Let's find, for Ba2TiSnO6 (Pmm2), the biaxial strain in the (001) plane at which the electronic permittivity is 5.127, allowing 0.010 either way. The calculations are done with PBE in VASP 6.6.1. Our options for the calculation are -2, -1, 0, +1 and +2 %. Any answer has to be one of these.

The first run, at 0 %, gives 5.190. Since the value is above the target and one run doesn't show the direction, we add a second run at -1 %, which gives 5.132. So we are within the tolerance of the target and can stop here.